For BaMoO3 (cubic perovskite) we set out to find the pressure at which its mean nearest-neighbour distance reaches 2.1809 Å, within 0.0010 Å, by calculation with PBE in SIESTA 5.4.2. The set of settings we were able to run comprises 0, 2, 4 and 6 GPa and nothing else.

A first run at 0 GPa yielded 2.2040 Å. The value obtained so far was too high, and since pressure usually brings the atoms closer together, the search moved to 4 GPa, which gave 2.1882 Å.

Following a straight line through the previous two results, we expected to meet the target at about 5.8 GPa. The closest available setting, 6 GPa, gave 2.1808 Å. That is close enough to the target of 2.1809 Å, and no further runs were needed.

The following table gathers the runs covered so far and keeps them in the order in which they were done.

\begin{tabular}{lr}
\hline
pressure (GPa) & mean nearest-neighbour distance (Å) \\
\hline
0 & 2.2040 \\
4 & 2.1882 \\
6 & 2.1808 \\
\hline
\end{tabular}